## Which pressure brings the lattice parameter a of TiSn3Se2S6 (C2) to a set value

The question is which pressure gives TiSn3Se2S6 (C2) a lattice parameter a of 12.5803 Å, to within 0.0070 Å, and it is answered by PET-OMat-S calculations in UPET. Here the available settings are 0, 0.5, 1 and 1.5 GPa, and results exist for no others.

At 0 GPa, the first run gives a value of 12.6764 Å. We know that pressure usually shortens the lattice parameters. With the value so far too high, this tells us to continue with 1 GPa, and that run yields 12.5761 Å. With this result inside the tolerance, the search is finished. Interpolating between the runs, we estimate that a value of exactly 12.5803 Å would lie at about 0.958 GPa.